The volume per atom of TiN (rock salt) as a function of biaxial strain in the (001) plane: locating a target value

The question is at which biaxial strain in the (001) plane the volume per atom of TiN (rock salt) reaches 10.08 Å³, within 0.04 Å³. We answer it with PBE calculations in CP2K 2026.2. Each run must use one of the settings 0, +1.2, +2.4 and +3.6 %. Other settings are not available.

The first run, at 0 %, gives 9.61 Å³. Known from physics: stretching a crystal usually gives it more volume. With the current value too low, the search moves to +2.4 % and obtains 9.97 Å³. A straight line through the last two runs reaches the target at about +3.1 %. The nearest available setting is +3.6 %, which gives 10.15 Å³. Between +2.4 % and +3.6 % there is no further setting to try. Their results bracket the target of 10.08 Å³, but neither lies within the tolerance, so the search stops here. We report +3.6 % as the closest, with 10.15 Å³, and note that a linear interpolation places the target at about +3.1 %.